Finding the biaxial strain in the (110) plane at which Ti6Ni16Ge7 (Fm-3m) attains a target mean nearest-neighbour distance

The question here is at which biaxial strain in the (110) plane the mean nearest-neighbour distance of Ti6Ni16Ge7 (Fm-3m) reaches 2.392 Å, within 0.001 Å. I answered it with PET-MAD-S 1.6 calculations in UPET. I could run the calculations only at the following settings: 0, +1.2, +2.4 and +3.6 %.

I began at 0 %, which gave 2.386 Å. It is known that stretching a crystal usually moves its atoms apart. Because the current value was too low, this pointed to +1.2 % as the next setting, and the run there gave 2.390 Å. Going further in the same direction, to +3.6 %, gave 2.400 Å. Because the target lies between the results for +1.2 % and +3.6 %, the next setting was +2.4 %, giving 2.395 Å. The search ended without a match. The target of 2.392 Å falls between the results for the neighbouring settings +1.2 % and +2.4 %, but both lie outside the tolerance. I report +1.2 % as the closest, at 2.390 Å, and linear interpolation places the target near +1.7 %.